Screening sheets that contain cadmium for energy above the bulk

Exercise: which of 15 sheets that contain cadmium has an energy above the bulk of 0.45 J/m², within 0.01 J/m²? The energy above the bulk is calculated one candidate at a time with rev-vdW-DF2 in VASP. For each candidate, the mean nearest-neighbour distance from earlier calculations is:

```
candidate          form  mean nearest-neighbour distance (Å)
MnCdCl4    single layer                               2.5588
CdSnCl4    single layer                               2.6984
CdSnI3Br       2 layers                               2.9652
CdPb3O4    single layer                               2.3032
TiCdNiTe4  single layer                               2.7436
CdSnS2     single layer                               2.5571
CdBr2          2 layers                               2.8026
CdMoTeO6   single layer                               1.8781
CdSnTeSe       2 layers                               2.7828
CdGeSe2        2 layers                               2.6049
CdFeCl4        2 layers                               2.5064
CdPbBr4        2 layers                               2.8589
CdNi2Br6   single layer                               2.5669
CdPTe3     single layer                               2.5434
CdSn5O6        2 layers                               2.1881
```

The choice is guided by a trend seen in earlier results for sheets that contain cadmium: a larger mean nearest-neighbour distance mostly comes with a lower energy above the bulk. We begin with TiCdNiTe4 and obtain 0.41 J/m². The result falls short of the target. We therefore choose CdNi2Br6, whose mean nearest-neighbour distance is smaller (2.5669 Å), and obtain 0.22 J/m². This departs from the rule of thumb, since the result for CdNi2Br6 moved away from the target. The mean nearest-neighbour distance is not all that counts. The search continues. Since the last result is too low, CdMoTeO6 is chosen next for its smaller mean nearest-neighbour distance of 1.8781 Å. The calculation gives 0.45 J/m². The condition is satisfied, and the search is complete after three runs.